### Strain along the line at right angles to a shortest lattice vector under uniaxial stress and the mean nearest-neighbour distance of ZrHfBr2N2 (single layer)

The aim is to find the strain along the line at right angles to a shortest lattice vector under uniaxial stress at which the mean nearest-neighbour distance of ZrHfBr2N2 (single layer) reaches 2.3679 Å, within 0.0004 Å. This is determined by calculations with PBEsol in VASP 6.6.1. Results may be obtained at 0, +1.5, +3 and +6 %, but not at intermediate or other settings.

The search begins at 0 %, where the result is 2.3689 Å.

At the limit of the range the value obtained was higher than required. The search therefore moves inward to +3 %, for which the calculation gives 2.3644 Å.

The results at 0 % and +3 % bracket the target. The intermediate setting +1.5 % gives 2.3678 Å.

This satisfies the tolerance. In total the search comprised three runs.